Among 9 films that contain sulfur, a crystal is sought whose ionisation energy equals 5.38 eV to within 0.10 eV. Candidates are calculated one after the other with PBEsol in VASP. For each candidate, the mean nearest-neighbour distance has been obtained in earlier calculations. These values are as follows.

| candidate | crystal structure | film | mean nearest-neighbour distance (Å) |
|---|---|---|---|
| MgCdS2(11-20) | R3m | 4.1 Å | 2.3906 |
| Mg3ZnS4(11-20) | R-3m | 3.6 Å | 2.3914 |
| BaSrS2(110) | – | 8 Å, Ba at the surface | 2.9413 |
| MgCd2S3(010) | Imm2 | 12.2 Å | 2.4540 |
| NaCrS2(11-20) | R-3m | 7.1 Å | 2.4130 |
| Zn3CdHgS5(11-20) | R3m | 7.8 Å | 2.3286 |
| Na2S(001) | Pnma | 12.5 Å | 2.7143 |
| ZnS(001) | P4_2/mnm | 11.4 Å | 2.2592 |
| YTlS2(11-20) | R-3m | 5.9 Å | 2.7420 |

Within films that contain sulfur, earlier results show a lower ionisation energy mostly accompanying a larger mean nearest-neighbour distance, which guides the selection. The first crystal calculated is Mg3ZnS4(11-20), with the result 6.33 eV. With the value too high, Na2S(001) is chosen next for its larger mean nearest-neighbour distance of 2.7143 Å. Its result is 3.92 eV. A straight line through the last two results puts the target at a mean nearest-neighbour distance of about 2.5187 Å. Of the remaining candidates, MgCd2S3(010) comes nearest (2.4540 Å), and it gives 6.32 eV. After three runs, no crystal satisfying the criterion has been found. The results obtained and the rule that directed the search indicate a mean nearest-neighbour distance in the range from 2.4540 Å to 2.7143 Å for the wanted crystal. No candidate that has not yet been tried lies in this range. The nearest value recorded is 6.32 eV, for MgCd2S3(010).